Looking for the right minimum direct gap among crystals that contain germanium

We have 15 crystals that contain germanium and want the one with a minimum direct gap of 1.80 eV, allowing 0.10 eV. The minimum direct gap is calculated with HSE06 in VASP for one candidate at a time. The table below lists the mean nearest-neighbour distance for each candidate, taken from earlier calculations.

<table>
<tr><th>candidate</th><th>structure</th><th>mean nearest-neighbour distance (Å)</th></tr>
<tr><td>GeSe2</td><td>P4_12_12</td><td>2.347</td></tr>
<tr><td>Mg2Ge</td><td>antifluorite</td><td>2.762</td></tr>
<tr><td>Ti2SiGeO8</td><td>I-4m2</td><td>1.722</td></tr>
<tr><td>SiGe</td><td>P-3m1</td><td>2.384</td></tr>
<tr><td>Si3GeC2</td><td>Cmc2_1</td><td>1.985</td></tr>
<tr><td>Cs2Ge2O3</td><td>R-3m</td><td>2.252</td></tr>
<tr><td>Ba6GeO8</td><td>Fm-3m</td><td>2.356</td></tr>
<tr><td>HfGeN2O</td><td>Cc</td><td>1.818</td></tr>
<tr><td>CaGe2PbO6</td><td>Fm-3m</td><td>2.050</td></tr>
<tr><td>GeO2</td><td>P1</td><td>1.733</td></tr>
<tr><td>Ge3N4</td><td>P6_3/m</td><td>1.830</td></tr>
<tr><td>GeSiO3</td><td>cubic perovskite</td><td>1.932</td></tr>
<tr><td>Nb2Co2SiGe</td><td>P-4m2</td><td>2.419</td></tr>
<tr><td>SrGeTeO6</td><td>P312</td><td>1.974</td></tr>
<tr><td>SiGe5N8</td><td>Pm</td><td>1.800</td></tr>
</table>

We pick candidates with one trend in mind. In earlier results for crystals that contain germanium, a larger mean nearest-neighbour distance mostly came with a smaller minimum direct gap.

We start with GeSiO3. Its minimum direct gap is 3.51 eV. Too high. Next is Cs2Ge2O3, whose mean nearest-neighbour distance is larger, at 2.252 Å. Its result is 1.81 eV. This is within the tolerance, so this crystal is the one we were looking for.